## Search over strain along [100] under uniaxial stress for a chosen mean nearest-neighbour distance of HfO2 (P4_2/mnm)

I looked for the strain along [100] under uniaxial stress that gives HfO2 (P4_2/mnm) a mean nearest-neighbour distance of 2.0890 Å, allowing 0.0005 Å either way. The calculations use CHGNet 0.3.0 in the chgnet package. The available runs cover -3, -2, -1 and 0 % and nothing in between.

At 0 % the result is 2.0968 Å.

With the value too high, I used what is known from physics: stretching a crystal usually moves its atoms apart. That pointed me to −2 %, and the run gave 2.0901 Å.

That moved toward the target without reaching it. Next is −3 %, further on, which gives 2.0877 Å.

Neither −3 % nor −2 % gives a result within the tolerance, although these neighbouring settings bracket the target of 2.0890 Å. −2 % is the closer of the two, with 2.0901 Å. If the value changes linearly between them, the target lies at about −2.5 %.